Target: a mean nearest-neighbour distance of 1.9411 Å for TiTaSi2C4 (P3m1), within 0.0020 Å. Setting varied: strain along [0001] under uniaxial stress. Method: MACE-MPA-0 in MACE 0.3.16. The data set covers -1.5, 0, +1.5 and +3 % and no other settings.

The search begins at 0 %, with a result of 1.9504 Å. The current value is too high. The next setting is -1.5 %, because stretching a crystal usually moves its atoms apart. The result is 1.9408 Å. The result is within the tolerance, so no further run is needed. Interpolating between the runs gives about -1.45 % for exactly 1.9411 Å.